Among 13 crystals with the rock-salt structure, I looked for one with an elastic constant C11 of 232.3 GPa, within 7.0 GPa, calculating the elastic constant C11 with PET-OMat-S in UPET for one candidate at a time.

The table below lists the volume per atom of each candidate, as known from earlier calculations.

| candidate | volume per atom (Å³) |
|---|---|
| LaN | 18.693 |
| SnP | 21.925 |
| PbO | 18.201 |
| VC | 9.006 |
| CuO | 9.557 |
| InTe | 31.147 |
| MgSe | 20.879 |
| MgO | 9.641 |
| LaO | 17.188 |
| GaAs | 19.549 |
| InN | 13.094 |
| PbBi | 34.512 |
| MnS | 15.376 |

In earlier results for crystals with the rock-salt structure, the volumes per atom and elastic constants C11 mostly move in opposite directions, a larger volume per atom going with a lower elastic constant C11. I used this when choosing among the candidates.

The first calculation, for VC, gave 595.5 GPa.

That is too high, so I took a crystal with a larger volume per atom next: PbBi, with a volume per atom of 34.512 Å³. It gave 98.3 GPa.

This value is too low. A smaller volume per atom was called for, so I chose InTe, at 31.147 Å³, which gave 74.2 GPa.

Contrary to the rule of thumb, InTe moved the result away from the target. The volume per atom clearly does not decide the matter alone, and the search went on. To bring the value up, the next crystal needed a smaller volume per atom. I took SnP, with 21.925 Å³, and the result was 148.7 GPa.

From a linear estimate through the last two results, a volume per atom of about 11.577 Å³ would be needed. The nearest candidate left was InN, at 13.094 Å³, giving 232.4 GPa.

This is the crystal sought. The search took five runs in total.